Tuning the mean nearest-neighbour distance of Zn2Cd4TeS5 (P3m1) through the pressure

We look for the pressure that brings the mean nearest-neighbour distance of Zn2Cd4TeS5 (P3m1) to 2.4812 Å, with a tolerance of 0.0010 Å. The calculations use PBE as implemented in VASP. We can run calculations at 0, 0.5, 1 and 2 GPa, and at no other settings.

The search begins at 0 GPa, with a result of 2.4882 Å. It is well established that pressure usually brings the atoms closer together. With the current value too high, the sensible next choice is 1 GPa, and it yields 2.4744 Å. A linear estimate through the two most recent results points to about 0.51 GPa. At 0.5 GPa, the nearest setting available, we get 2.4812 Å. Since this lies within the tolerance, no further runs are needed.